Which of these 9 crystals that contain oxygen has a Young's modulus of 174 GPa, within 6 GPa? To find out, I calculate the Young's modulus for one candidate at a time with MACE-MPA-0 in MACE.

The table below lists the formation energy for each candidate, taken from earlier calculations.

| candidate | structure | formation energy (eV/atom) |
|---|---|---|
| Cd2SeSO8 | Pm | −1.2805 |
| ZrTaNbO6 | P3m1 | −2.8204 |
| NaLaSn2O6 | Pmm2 | −2.2359 |
| Nb2Cd2O7 | Fd-3m | −2.1943 |
| LuInSi2O7 | C2 | −2.9261 |
| SnO2 | I-42d | −1.4875 |
| ZnCdC2O6 | R32 | −1.5476 |
| Na2SO | P31m | −1.1209 |
| CaMgGe4O10 | P1 | −2.1462 |

What helps here is that, for crystals that contain oxygen, earlier results show a higher formation energy mostly going with a lower Young's modulus. I picked candidates on that basis.

1. The first calculation, for SnO2, gave 25 GPa.
2. Too low, so the search moved to a lower formation energy. The next candidate, LuInSi2O7 with −2.9261 eV/atom, gave 170 GPa.

That matches the target of 174 GPa within the tolerance, so this is the crystal I was looking for. It took two runs to find it.